Goal: the biaxial strain in the (0001) plane at which the density of BiFeO3 (R3c) reaches 7.8 g/cm³, within 0.1 g/cm³. Calculations with CHGNet 0.3.0 in the chgnet package answer this. Runs are possible only at -1.5, 0, +1.5 and +3 %.

Starting at +1.5 % gives 8.0 g/cm³. It is known that stretching a crystal usually lowers its density. With the value too high, the next setting is +3 %, and it gives 7.8 g/cm³. This is within tolerance of the target, so the search ends.